Adjusting thickness of a film with (100) faces to reach a target mean nearest-neighbour distance in FeCo (C2/m)

At which thickness of a film with (100) faces does the mean nearest-neighbour distance of FeCo (C2/m) reach 2.4224 Å, within 0.0008 Å? Calculations with MEAM in LAMMPS answer the question. Calculations are available only at 4.2, 8.5, 12.7 and 16.9 Å.

The calculation at 4.2 Å, the first in the series, gives 2.4104 Å.

At the first setting, which lies at the edge of the range, the value was too low. The search continues on the only side left, with 8.5 Å, and the result is 2.4145 Å.

The value came closer but not close enough, so the search continues further, at 12.7 Å. It gives 2.4222 Å.

Since the value is now within the tolerance, no further runs are needed. The search took three runs in all.